### Selecting one of the crystals that contain sulfur by its minimum direct gap

Among 13 crystals that contain sulfur, I searched for one whose minimum direct gap equals 2.4 eV to within 0.1 eV, using MS2 calculations in VASP, one candidate at a time.

For all candidates, the mean atomic mass is known beforehand. The values are listed below.

```
candidate	structure	mean atomic mass (u)
ZnBeS2	R3m	35
CdZnS2	P-4m2	60
CsLaS2	R-3m	84
BeS	zinc blende	21
SnS2	I-42d	61
CdS	rock salt	72
GeS2	I-42d	46
Cs2Y2S3O	Pm	69
Zn2SeS	P-4m2	60
Mg5PbSe3S3	Cm	55
Rb2Y2S3O	Pm	58
CdPbS2	P-4m2	96
Cd2SeS	P6_3mc	84
```

To choose among the candidates, I relied on earlier results for crystals that contain sulfur: in these, the minimum direct gap is mostly smaller where the mean atomic mass is higher.

Starting with GeS2, I obtain 3.4 eV.

Since the result exceeds the target, the next candidate has a higher mean atomic mass. I took SnS2 (61 u) and obtained 2.4 eV.

That is within the tolerance of the target, and I stopped the search at this crystal.